We search 10 films that contain nitrogen for an ionisation energy of 3.92 eV, allowing 0.10 eV either way. One candidate at a time, the ionisation energy is calculated with PBEsol in Quantum ESPRESSO. For each candidate, the mean nearest-neighbour distance is already known from earlier calculations. The values are collected in the following table.

| candidate | crystal structure | film | mean nearest-neighbour distance (Å) |
|---|---|---|---|
| Ta3N5(010) | Cmcm | 10.2 Å | 1.95 |
| BN(110) | zinc blende | 12.7 Å | 1.53 |
| Hf2AgN3(11-20) | R-3m | 4.9 Å | 2.06 |
| Si2N2O(110) | Cmc2_1 | 18.8 Å | 1.66 |
| ScAl5N6(010) | C2/m | 8.8 Å | 1.96 |
| Sc3InN4(100) | I4/mmm | 11.3 Å | 2.20 |
| Al2PN(11-20) | P3m1 | 5.2 Å | 1.97 |
| InN(110) | zinc blende | 3.5 Å | 2.04 |
| Y2Sc3N5(110) | I4/mmm | 9.3 Å | 2.22 |
| In2AsN(11-20) | P3m1 | 3.9 Å | 2.18 |

For films that contain nitrogen, earlier results point to an opposite trend: a larger mean nearest-neighbour distance mostly means a lower ionisation energy. That trend guides our choice. The search opens with InN(110), whose calculated ionisation energy is 5.56 eV. The result is above the target. We therefore move to a larger mean nearest-neighbour distance and try Y2Sc3N5(110) (2.22 Å), which gives 3.26 eV. A straight line through the last two results puts the target at a mean nearest-neighbour distance of about 2.17 Å. Of the candidates left, In2AsN(11-20) comes nearest (2.18 Å), and it gives 5.14 eV. That is too high, so next we take a crystal with a larger mean nearest-neighbour distance: Sc3InN4(100), whose mean nearest-neighbour distance is 2.20 Å. It gives 4.05 eV. So the search ends without a match. Going by the results so far and the rule that guided the search, the crystal we want should have a mean nearest-neighbour distance between 2.20 Å and 2.22 Å, but none of the untried candidates falls in that range. The closest result was that of Sc3InN4(100), at 4.05 eV.